**Screening crystals that contain titanium by formation energy**

Target: a formation energy of -1.680 eV/atom, within 0.100 eV/atom. The candidates are 12 crystals that contain titanium. Their formation energy is calculated one by one with MACE-MPA-0 in MACE. Earlier calculations give the mean nearest-neighbour distance of each candidate. The table lists them.

| candidate | structure | mean nearest-neighbour distance (Å) |
|---|---|---|
| NaTiTa2O6 | Fm-3m | 2.159 |
| Sr3Hf2TiO9 | P4/mmm | 2.179 |
| TiSi | P6_3/mmc | 2.504 |
| TiSiGe2 | P-4m2 | 2.473 |
| TiCdSeO2 | P4/mmm | 2.237 |
| Mg2ZrTiO6 | R3 | 1.988 |
| ZrHfTi4N6 | Cm | 2.118 |
| ZrTiSnPb3O9 | Pm | 2.071 |
| HfTi2NbSi4 | Pmmm | 2.596 |
| Ti3VSi4 | Pmmm | 2.566 |
| YTiTa2O8 | C2 | 1.980 |
| TiCdN2 | I-42d | 2.022 |

Earlier results cover crystals that contain titanium. In them, a higher formation energy usually accompanies a larger mean nearest-neighbour distance. That trend guides which candidate comes next. The opening candidate is TiSi, with a result of -0.055 eV/atom. Too high. The next pick is TiCdSeO2, whose mean nearest-neighbour distance is smaller, at 2.237 Å. The result is -1.704 eV/atom. It matches the target of -1.680 eV/atom. The search stops after two runs.